Let's find which of 12 crystals that contain magnesium reaches a minimum direct gap of 0.85 eV, within 0.20 eV. The minimum direct gap of each candidate comes from HSE06@PBE in GPAW, one at a time. We took the structures as relaxed with PBE and then ran the calculations on them.

For each candidate the mean atomic mass is already available, as listed below.

```
candidate         mean atomic mass (u)
Mg2ZnO3 (P-6m2)                     27
MgZn3Se4 (P3m1)                     67
Mg3Zn5O8 (Amm2)                     33
MgZn3Te4 (P3m1)                     91
MgGeO3 (I4/mcm)                     29
MgZnF4 (P-42_1m)                    28
Mg4ZnSe5 (I4/m)                     56
MgHg2SeS2 (P3m1)                    95
MgSiO3 (R-3)                        20
Mg3PbTe2Se2 (Pm)                    87
MgZn3S4 (P3m1)                      44
Mg3ZnO4 (Pm-3m)                     25
```

Among crystals that contain magnesium, a higher mean atomic mass has mostly gone with a smaller minimum direct gap in earlier results, so we can use the mean atomic mass as a guide.

We start with MgZn3Se4, and its minimum direct gap comes out at 2.29 eV.

Too high. We go to a higher mean atomic mass and take Mg3PbTe2Se2, whose mean atomic mass is 87 u. That gives 2.35 eV.

The rule of thumb doesn't hold for Mg3PbTe2Se2: the result got further from the target, so other things matter besides the mean atomic mass. Since that's too high, we look for a higher mean atomic mass. For MgHg2SeS2 the mean atomic mass is 95 u, and the result is 0.97 eV.

Since the result is within the tolerance of the target value, this is the crystal we wanted.